# Finding the share of Ga replaced by Sc that gives ZnGa2O4 (spinel) a chosen mean nearest-neighbour distance

The question is which share of Ga replaced by Sc gives ZnGa2O4 (spinel) a mean nearest-neighbour distance of 2.035 Å, with a tolerance of 0.003 Å. Runs with MACE-MPA-0+D3(BJ) in MACE 0.3.16 settle it. The setting must come from the list 0, 25, 50, 75 and 100 %, as these are the only values at which a run is possible.

The first run, at 25 %, gives 2.008 Å.

Too low a value and only one run leave the direction open. A second calculation at 75 % returns 2.033 Å. Here the result reaches the target of 2.035 Å within the tolerance, and the search ends.